The task: find the biaxial strain in the (001) plane that gives Li3SbO4 (I4/mmm) a volume per atom of 9.16 Å³, within 0.02 Å³. We calculate with PET-OMAD-S in UPET. The runs exist for 0, +0.8, +1.6 and +2.4 %, and for no other settings.

The first run, at +2.4 %, gives 9.49 Å³. Physics points the way here: stretching a crystal usually gives it more volume. With the value too high, we pick +0.8 %. The result is 9.27 Å³. The linear estimate from the last two runs is about 0.00 %. The nearest setting we can use is 0 %. The result is 9.15 Å³. This lies within the tolerance of the target, so the search ends.